Adjustment of shear strain between [11-20] and [1-100] to reach the required mean nearest-neighbour distance of B2PN (P3m1)

The task is to determine the shear strain between [11-20] and [1-100] that brings the mean nearest-neighbour distance of B2PN (P3m1) to 1.666 Å within 0.001 Å. All runs use PET-OMAD-S in UPET. Calculations can be carried out for 0, +1.8, +3.6 and +5.4 % only, and at no other setting.

The search starts at 0 %, which gives 1.684 Å. Result of the first run, made at an extreme setting: too high. This leaves settings on one side only. +3.6 % is run next and gives 1.672 Å.

From a straight line through the two latest results, the target falls at roughly +5.4 %. The closest available setting is +5.4 %. It yields 1.666 Å. This is within tolerance of the target, and the search ends.